Screening crystals of two elements for a given minimum direct gap

The aim is to find which of 8 crystals of two elements has a minimum direct gap of 6.33 eV, to within 0.20 eV. The minimum direct gap is calculated for one candidate at a time with LDA in Quantum ESPRESSO.

The candidates and their volume per atom, as obtained in earlier calculations, are tabulated below.

| candidate | structure | volume per atom (Å³) |
|---|---|---|
| RuSe2 | Pnnm | 17.613 |
| Ga2O3 | R-3c | 9.461 |
| SiO2 | C2/m | 8.021 |
| MgO | zinc blende | 11.512 |
| WO3 | P4/nmm | 13.638 |
| Cu2O | Pn-3m | 12.086 |
| BaO | rock salt | 20.331 |
| Si3N4 | P31c | 10.330 |

Among crystals of two elements, a larger volume per atom has mostly gone with a smaller minimum direct gap in earlier results. This trend is used to choose which candidate to try. A first calculation, for Si3N4, returns 4.63 eV. With the value below the target, a candidate with a smaller volume per atom is needed, and SiO2 (8.021 Å³) gives 6.21 eV. This crystal is therefore the one being looked for.